Finding a crystal with a target density of states near the Fermi level among crystals of space group R-3m

We searched 8 crystals of space group R-3m for one with a density of states near the Fermi level of 0.213 states/eV per atom, to within 0.010 states/eV per atom. Candidates were calculated one after the other with optPBE-vdW in VASP. Earlier calculations give the volume per atom of every candidate. These values are collected in the table below.

| candidate | volume per atom (Å³) |
|---|---|
| TiMoN2 | 10.0 |
| TiVN2 | 9.2 |
| CuAuO2 | 14.9 |
| CdSiN2 | 16.1 |
| SiSn | 28.2 |
| CdGeN2 | 17.0 |
| TiNbN2 | 10.3 |
| TiAlN2 | 9.1 |

In earlier results for crystals of space group R-3m, the volume per atom and the density of states near the Fermi level mostly move in opposite directions, so that a larger volume per atom goes with a lower density of states near the Fermi level. We use this to pick candidates.

For the first candidate, TiAlN2, the calculation yields a density of states near the Fermi level of 0.357 states/eV per atom. The value lies above the target. A crystal with a larger volume per atom is therefore next: CuAuO2, whose volume per atom is 14.9 Å³. It gives 0.517 states/eV per atom. With CuAuO2, the result went the wrong way, which means the volume per atom is not all that counts. We nevertheless continue the search. Since the result is too high, we moved to a larger volume per atom and calculated SiSn (28.2 Å³), obtaining 0.217 states/eV per atom. This crystal therefore meets the requirement, and no further candidates need to be calculated.